Using PBEsol in the unnamed code, we calculate the transverse speed of sound of 8 crystals of space group Pm in sequence until one reaches 1.337 km/s within 0.080 km/s.

For each candidate, the mean nearest-neighbour distance is known from earlier calculations and is listed below.

```
candidate,mean nearest-neighbour distance (Å)
Bi3Sb,3.0183
SiGe3Sn2N8,1.8383
Al2AsP,2.3956
In4Se3S,2.6071
YAl2GaN4,1.9308
Ga6SbAs2P3,2.3929
Si2GeN4,1.7489
SiGe4SnN8,1.8240
```

The choice of the next candidate follows a trend seen in earlier results for crystals of space group Pm: a larger mean nearest-neighbour distance mostly accompanies a lower transverse speed of sound. The search begins with YAl2GaN4. Its calculated transverse speed of sound is 3.770 km/s. Too high: the next candidate needs a larger mean nearest-neighbour distance. In4Se3S, at 2.6071 Å, yields 1.789 km/s. To lower the result, the search moves to a larger mean nearest-neighbour distance with Bi3Sb (3.0183 Å), which gives 1.365 km/s. This is the crystal sought, and the search ends after three runs.